### A search over crystals that contain scandium for a given elastic constant C13

The task is to pick out, from 10 crystals that contain scandium, a crystal whose elastic constant C13 is 143.90 GPa within 1.00 GPa. Each candidate is calculated in turn with PET-OMat-S, using UPET. Earlier calculations give the mean nearest-neighbour distance for every candidate, as follows:

\begin{tabular}{lrr}
\hline
candidate & structure & mean nearest-neighbour distance (Å) \\
\hline
YSc4N5 & I4/m & 2.234 \\
ScMnCoMo & P4mm & 2.586 \\
Sc4AlGa3N8 & P3m1 & 2.009 \\
Sc2V2CoCu & P4/mmm & 2.675 \\
Sc5AlN6 & P31m & 2.065 \\
ScRuBi2O6 & R3 & 2.129 \\
ScAl2BiO6 & P-3m1 & 1.954 \\
ScTaMnCo & P4mm & 2.640 \\
YSc6N7 & R-3m & 2.281 \\
ScIn5N6 & P-4m2 & 2.168 \\
\hline
\end{tabular}

What helps here is that, for crystals that contain scandium, earlier results show a larger mean nearest-neighbour distance mostly going with a lower elastic constant C13. I picked candidates on that basis.

The first candidate was Sc2V2CoCu, with an elastic constant C13 of 93.39 GPa. The value is too low, so the next choice was ScAl2BiO6, whose mean nearest-neighbour distance is smaller at 1.954 Å. It came out at 143.42 GPa. That matches the target of 143.90 GPa within the tolerance, so this is the crystal I was looking for. It took two runs to find it.